## Finding the strain along [100] under uniaxial stress at which VS (Pnma) reaches a target uniaxial stress

This section seeks the strain along [100] under uniaxial stress that brings the uniaxial stress of VS (Pnma) to 1.8 GPa, within 0.2 GPa. The calculations are done with PBEsol in VASP. Within this work, runs are possible at -1.6, -0.8, +0.8 and +1.6 % and at no other settings.

Starting at −0.8 %, the calculation gives −1.0 GPa. It is known that more stretching needs more tensile stress. With the present value too low, the next run therefore uses +0.8 %, which yields 1.0 GPa. Linear estimation from the last two runs gives about +1.44 %. Of the available settings, +1.6 % lies nearest, and it yields 1.9 GPa. Since this result is close enough to the target of 1.8 GPa, the search ends.